Dependence of the density of states near the Fermi level of MoPI (P-6m2) on pressure, with a search for a set value

At which pressure the density of states near the Fermi level of MoPI (P-6m2) reaches 0.687 states/eV per atom, within 0.007 states/eV per atom, is determined below by a series of PW91 calculations in PySCF. The crystal structures had been relaxed beforehand with PBE+D3(BJ). The available runs are restricted to the settings 0, 1.5, 3 and 6 GPa.

The initial run is made at 1.5 GPa and gives 0.639 states/eV per atom. The result lies below the target. To establish the direction, a second calculation is carried out at 0 GPa, which yields 0.685 states/eV per atom. With this result the target of 0.687 states/eV per atom is met within the tolerance, and the search ends.